# Bulk modulus of BaSe (rock salt) as a function of share of Ba replaced by Pb

The aim is to establish the share of Ba replaced by Pb for which the bulk modulus of BaSe (rock salt) lies within 0.7 GPa of 40.8 GPa. To this end, runs at several settings were made with PBEsol in Quantum ESPRESSO 7.5. Calculations can be performed only at the following settings: 0, 25, 50, 75 and 100 %.

The initial run is made at 50 %. It gives 45.4 GPa.
The value exceeds the target. One run alone does not indicate the direction of change, so a further run follows at 100 %, giving 53.7 GPa.
A straight line through the last two runs reaches the target at about 22 %. The nearest available setting is 25 %, which gives 42.6 GPa.
The direction was right, the distance too small. A run at 0 %, beyond the last setting, gives 40.5 GPa.
This result agrees with the target of 40.8 GPa within the tolerance, and the search ends after four runs.
Exactly 40.8 GPa would, on interpolation between the runs, correspond to a setting of about 3.6 %.